The question is which of 8 crystals that contain nitrogen has a minimum direct gap of 2.49 eV, within 0.10 eV. The minimum direct gap is calculated for one candidate at a time with DSH in VASP. Geometries were taken from a previous relaxation with HSE06. The known values of mean atomic mass for all candidates are given in the following table.

```
candidate  structure  mean atomic mass (u)
ScBN2            R3m                    21
InAlN2          P3m1                    42
BaZrN2        P4/nmm                    64
InBN2            R3m                    38
Ga3PN2        Cmc2_1                    45
Ga3AsN2       Cmc2_1                    52
AlBN2            R3m                    16
GaBN2            R3m                    27
```

Among crystals that contain nitrogen, minimum direct gap mostly falls as mean atomic mass rises according to earlier results. This trend was used to pick the next candidate.

1. The search begins with Ga3PN2. Its minimum direct gap comes out as 3.10 eV.
2. To bring the result down, Ga3AsN2 was tried, having a higher mean atomic mass of 52 u. It gives 2.47 eV.

This crystal is thus the one that was sought, found after two runs.